We search for the biaxial strain in the (001) plane that brings the maximum atomic spin moment of FeMoB (Fmmm) to 1.96 μB, allowing 0.01 μB, using PBE in VASP. We can run the calculation at 0, +1, +2 and +3 %, but not at any other setting.

A first run at +2 % yields 2.03 μB. This is too high, and one run does not show which way to go. A second run at +3 % gives 2.10 μB. Drawing a straight line through the last two points gives about +1.0 %. The nearest setting we can use, +1 %, yields 1.96 μB. At +1 % the result, 1.96 μB, is close enough to 1.96 μB. That ends the search after three runs.